Aim: the thickness of a film with (0001) faces that brings the electron affinity of MgGeO3 (R-3) to 1.836 eV, within 0.020 eV. Method: PBE in VASP. My calculations are restricted to the settings 4.6, 9.3, 13.9 and 18.6 Å, so I cannot evaluate any value in between.

I start at 13.9 Å. The result is 2.162 eV. Too high so far. Since a single point does not tell me the direction, I run at 9.3 Å as well and obtain 2.155 eV. The direction was right, but the step too short. At 4.6 Å, further on, the result is 1.838 eV. This is close enough to 1.836 eV, so no further run is needed.